# Adjusting pressure to reach a set lattice parameter c for BaHgF4 (R-3m)

Question: at which pressure does the lattice parameter c of BaHgF4 (R-3m) reach 19.87 Å, within 0.02 Å? Answered by calculations with PBEsol in GPAW. The calculations can be done at 0, 2, 4 and 8 GPa and at no other settings.

Run 1, at 0 GPa, gives 19.99 Å. So far the value is too high. The next run uses 4 GPa, chosen because pressure usually shortens the lattice parameters. It gives 19.76 Å.

The last two runs, joined by a straight line, put the target near 2.1 GPa. At 2 GPa, the nearest setting, the result is 19.88 Å. The target was 19.87 Å, and this result is within tolerance. Done.

Runs, in chronological order:

```
pressure (GPa)  c (Å)
0               19.99
4               19.76
2               19.88
```